The question was which biaxial strain in the (100) plane brings the volume per atom of NaCa2LaTi4O12 (P-42m) to 11.74 Å³, give or take 0.02 Å³. I answered it with PBE runs in the unnamed plane-wave code. Keep in mind that the settings are limited to -0.8, 0, +0.8 and +1.6 %.

I started at 0 %. That gave 11.62 Å³. So far the value is too low. Since stretching a crystal usually gives it more volume, the next setting should be +0.8 %. It gives 11.74 Å³. This lies within the tolerance of the target. The search took two runs.